Our task is to find, among 15 crystals of space group Cmmm, a crystal whose density of states near the Fermi level is 1.29 states/eV per atom, within 0.05 states/eV per atom. Each candidate is calculated in turn with r2SCAN, using Quantum ESPRESSO 7.5. We did not relax the structures with the same method: that step had already been done with PBEsol.

Each candidate's mean atomic mass is already available. The table below collects these values.

| candidate | mean atomic mass (u) |
|---|---|
| Ti2TaMo3 | 94.1 |
| TiW | 115.9 |
| RuWMoB2 | 80.5 |
| TiTa | 114.4 |
| CaCd2S3 | 60.2 |
| Hf2TiTaN4 | 80.2 |
| FeWMoB2 | 71.5 |
| TaNbO4 | 56.3 |
| ZrHf2TiN4 | 69.0 |
| TiSi | 38.0 |
| NbWO4 | 56.8 |
| SrCd2S3 | 68.1 |
| FeCo | 57.4 |
| AgW | 145.9 |
| Cr3Mo | 63.0 |

We let earlier results for crystals of space group Cmmm guide the choice. In those, a higher mean atomic mass mostly came with a higher density of states near the Fermi level. We begin with FeCo, for which the calculation gives 0.45 states/eV per atom. The value lies below the target. Moving to a higher mean atomic mass, we calculate TiW, whose mean atomic mass is 115.9 u, and get 1.28 states/eV per atom. This crystal meets the requirement, which completes the search.